At which share of As replaced by N does the volume per atom of In4SbAs3 (Pmm2) reach 29.94 Å³, within 0.50 Å³? I answer this with PET-MAD-S 1.6 calculations in UPET 0.3.1. I could only run the calculations at 0, 33.3, 66.7 and 100 %.

Starting at 33.3 %, I get 25.94 Å³. As the value is too low and one run leaves the direction open, my second run is at 100 %, with 19.00 Å³. Since the last step led away from the target, I switch to 0 % on the other side and obtain 29.93 Å³. It meets the target of 29.94 Å³ within the tolerance, so I made no further runs.